## Selecting among crystals of space group P4/mmm that contain carbon by density of states near the Fermi level

This section records a search among 12 crystals of space group P4/mmm that contain carbon for one with a density of states near the Fermi level of 0.287 states/eV per atom, with a tolerance of 0.020 states/eV per atom. Candidates are calculated one after another with PBE using VASP.

The table below gives the mean nearest-neighbour distance of each candidate, taken from earlier calculations.

| candidate | mean nearest-neighbour distance (Å) |
|---|---|
| Ta2NbVC4 | 2.2098 |
| BaCoCO2 | 2.1292 |
| Mn2Cr2C | 2.0226 |
| HfTaC2 | 2.2707 |
| TiTaSiC | 2.3404 |
| TiCrCN | 2.0797 |
| TiTa2VC4 | 2.1864 |
| Sr2CuCBr | 2.5452 |
| ZrNbCN | 2.2559 |
| TiNbCN | 2.1874 |
| HfWC2 | 2.2366 |
| HfNbCN | 2.2486 |

Among crystals of space group P4/mmm that contain carbon, a larger mean nearest-neighbour distance has mostly gone with a lower density of states near the Fermi level in earlier results, and the choice of candidates is guided by this. For HfNbCN, the first candidate, the density of states near the Fermi level comes out at 0.368 states/eV per atom. The result is above the target, which points to a crystal with a larger mean nearest-neighbour distance. HfTaC2, whose mean nearest-neighbour distance is 2.2707 Å, gives 0.273 states/eV per atom. This is the crystal sought, as its value is close enough to 0.287 states/eV per atom.